# Finding a target electron affinity among sheets that contain sulfur

Which of 9 sheets that contain sulfur has an electron affinity of 5.9 eV, within 0.1 eV? The electron affinity is calculated for one candidate at a time with r2SCAN in GPAW 26.7.0. The crystal structures had been relaxed beforehand with PBEsol.

Candidates and their band gap, from prior calculations:

```
candidate,band gap (eV)
Hf2TiS6,0.816
HgSbSe2S,1.107
Ti2SeS3,0.658
Sn2SeS,1.236
MnBi2S4,1.286
Sb2S3,1.423
ZnBi2S4,1.566
In3Se2S,2.250
Zr2TiSnSe3S5,0.201
```

Among sheets that contain sulfur, a larger band gap mostly goes with a smaller electron affinity, according to earlier results. The search uses this. The first candidate is In3Se2S, with a calculated electron affinity of 4.1 eV. To bring the value up, Sn2SeS is taken next, with a smaller band gap of 1.236 eV. It gives 3.1 eV. Contrary to the rule of thumb, Sn2SeS is further from the target than the previous candidate. The band gap is not the only factor. To bring the value up, Zr2TiSnSe3S5 is taken next, with a smaller band gap of 0.201 eV. It gives 6.0 eV. This crystal meets the criterion, so no further candidates are checked.